### Biaxial strain in the (100) plane as a route to a target volume per atom in Al3InP4 (Amm2)

At which biaxial strain in the (100) plane does the volume per atom of Al3InP4 (Amm2) reach 21.90 Å³, within 0.06 Å³? Calculations with PBEsol in VASP 6.6.1 answer this. A run can be set up at -2, -1, 0, +1 and +2 %, but not at any other setting.

A first run at 0 % gives 21.59 Å³. So far the result is too low. It is known that stretching a crystal usually gives it more volume. This points to +2 % as the next setting, which gives 22.19 Å³.

By a linear estimate from the last two runs, the target lies at about +1.0 %. The next run uses the nearest setting, +1 %, and gives 21.88 Å³. This result is close enough to the target, so no further run is needed.